For HgSe (P3_221), the band gap should be 1.76 eV, within 0.01 eV. Which biaxial strain in the (11-20) plane gives this? DD-r2SCANH calculations in VASP are used to find out. Relaxation of the structures was done earlier, with r2SCAN+D3(BJ). Runs are possible only at -1.5, 0, +1.5 and +3 %.

We begin at 0 % and get 1.58 eV.
The value is below the target. The direction is not yet known. A second run at +1.5 % gives 1.67 eV.
The last two runs give a straight line. It reaches the target at about +3.0 %. We run at +3 %, the nearest setting, and get 1.76 eV.
This meets the target 1.76 eV. No further runs are needed.